The maximum zone-centre phonon frequency without LO shift of crystals of four elements and the search for a target value

The question is which of 12 crystals of four elements reaches a maximum zone-centre phonon frequency without LO shift of 459.3 cm⁻¹, to within 7.0 cm⁻¹. Each candidate is calculated in turn using Stillinger-Weber in LAMMPS. Values of bulk modulus from earlier calculations are collected for all candidates in the following table.

```
candidate,structure,bulk modulus (GPa)
Cd4HgTe4Se,R3m,45
Zn5Cd5Te8S2,Cm,52
Cd5HgTe5S,Cm,45
Cd4Hg2Se5S,P3m1,54
ZnCd5Se4S2,P3m1,58
ZnCd7Te4S4,R3m,53
Zn2CdHg3Se6,P3m1,57
Zn7HgSe2S6,Cm,83
Zn2Cd2Te3Se,R3m,50
Zn4TeSeS2,Cm,85
Zn4Cd4SeS7,P3m1,75
Zn2CdHgSe4,P3m1,60
```

The choice was guided by earlier results for crystals of four elements, among which those with a higher bulk modulus mostly also have a higher maximum zone-centre phonon frequency without LO shift.

1. We start with ZnCd7Te4S4, which gives a maximum zone-centre phonon frequency without LO shift of 433.9 cm⁻¹.
2. Because this is too low, we move to a higher bulk modulus and calculate ZnCd5Se4S2, whose bulk modulus is 58 GPa. This gives 370.6 cm⁻¹.
3. The result for ZnCd5Se4S2 moved away from the target, against the rule of thumb, so the bulk modulus is not all that counts. The search continues. Since the value is too low, the next candidate is Zn7HgSe2S6, with a higher bulk modulus of 83 GPa. Its result is 460.0 cm⁻¹.

The result matches the target of 459.3 cm⁻¹ within the tolerance, so this crystal is the one sought.